Identification of a crystal with a prescribed formation energy among crystals that contain magnesium

Among 11 crystals that contain magnesium, a crystal with a formation energy of −2.46 eV/atom within 0.07 eV/atom is sought. The candidates are calculated one after another with PBEsol in Quantum ESPRESSO. The table below lists the known mean atomic mass of each candidate.

| candidate | mean atomic mass (u) |
|---|---|
| Mg2Zn2CdO5 (Imm2) | 37 |
| MgMnTe2 (P-3m1) | 84 |
| MgBe2B2O6 (Pnnm) | 15 |
| Mg4AlSb (R-3m) | 41 |
| Mg2ZnCdSe4 (Pm) | 68 |
| MgHg2PbTe4 (R3m) | 143 |
| MgInSb (half-Heusler) | 87 |
| MgCu2SiSe4 (Pmn2_1) | 62 |
| Mg3Au8Pd (P-4m2) | 146 |
| Mg4Cd4Te7Se (P3m1) | 95 |
| Mg2TaBiN4 (I-4m2) | 62 |

For crystals that contain magnesium, it is known from earlier results that the formation energy is mostly higher where the mean atomic mass is higher. This relation served as a guide in the search.

The first candidate is Mg2Zn2CdO5, for which a formation energy of −1.84 eV/atom is obtained. The value is too high, and MgBe2B2O6, having a lower mean atomic mass of 15 u, is therefore examined. It gives −2.44 eV/atom. The target of −2.46 eV/atom is reached within the tolerance, and the search was completed after two runs with this crystal.